The strain normal to the plane of GaInP2 (I-42d) as a function of biaxial strain in the (001) plane

This section determines the biaxial strain in the (001) plane at which the strain normal to the plane of GaInP2 (I-42d) reaches 1.3 %, within 0.3 %. The answer is obtained from PBEsol calculations in VASP. The available runs are restricted to the settings -3, -1.5, +1.5 and +3 %.

At +1.5 %, the first run yields −1.6 %. It is known that a crystal that is stretched in a plane usually gets thinner across it. With the present value too low, the appropriate next setting is −1.5 %, and it gives 1.5 %. This meets the target within the tolerance, and the search is concluded.